# Which thickness of a film with (100) faces gives MnAlGe (P4/nmm) the wanted net spin moment per atom

We searched for the thickness of a film with (100) faces that gave MnAlGe (P4/nmm) a net spin moment per atom of 0.793 μB, within 0.020 μB. The calculations used PBE in Quantum ESPRESSO. We could run the calculations at 3.9, 5.8, 7.8 and 9.7 Å and at no other settings.

A first run at 3.9 Å came out at 1.134 μB.

The first run sat at the edge of the available settings, and its value came out too high. That left one side to search. 7.8 Å came next and gave 0.864 μB.

Still short of the target, but in the right direction. We continued to 9.7 Å, which gave 0.791 μB.

The target was 0.793 μB, and this result fell within the tolerance. The search ended.